### The band gap of Al4SbAs2P (Pmm2) as a function of strain along [001] under uniaxial stress

The aim is to determine at which strain along [001] under uniaxial stress the band gap of Al4SbAs2P (Pmm2) reaches 1.587 eV, within 0.005 eV. This is addressed with calculations at the HSE06@PBE level in GPAW 26.7.0. The crystal structures had been relaxed with PBEsol beforehand. Calculations are available only at -1, -0.5, 0, +0.5 and +1 %.

A first calculation at 0 % yields 1.563 eV. This is below the target. As a single run does not show which direction to take, a second run is made at -1 %. It gives 1.614 eV. On a linear estimate from the last two points, the target would be met at about -0.47 %. A run at -0.5 %, the nearest setting available, gives 1.588 eV. The result meets the target of 1.587 eV within the tolerance, so the search stops after three runs.